# Locating a required density among crystals of two elements

From a set of 14 crystals of two elements, a crystal with a density of 3.784 g/cm³, within 0.500 g/cm³, is to be found. For this, SevenNet-0 calculations in SevenNet 0.13.0 are carried out on one candidate after another.

The mean atomic mass is already known for each candidate and is listed in the following table.

| candidate | mean atomic mass (u) |
|---|---|
| Ag2Cl3 (R-3c) | 64 |
| TiW7 (P2/m) | 167 |
| ZrH (P4_2/mmc) | 46 |
| MnFe5 (C2/m) | 56 |
| MnBi (NiAs type) | 132 |
| GaF3 (ReO3 type) | 32 |
| PtTe (NiAs type) | 161 |
| NbZn3 (Cu3Au type) | 72 |
| IrMo (R-3m) | 144 |
| LaN (P6_3/mmc) | 76 |
| W5Ge3 (P6_3/mcm) | 142 |
| Ti5Ge3 (P6_3/mcm) | 57 |
| Fe5Ni (Cmmm) | 56 |
| CoPt7 (Fm-3m) | 178 |

Earlier results show a trend for crystals of two elements: those with a higher mean atomic mass mostly have a higher density. Candidates are chosen with this in mind. The first candidate is MnFe5, with a calculated density of 8.177 g/cm³. Since the value exceeds the target, the next candidate should have a lower mean atomic mass. The calculation for GaF3, whose mean atomic mass is 32 u, gives 3.781 g/cm³. With this result inside the tolerance, the search identifies this crystal as the one sought.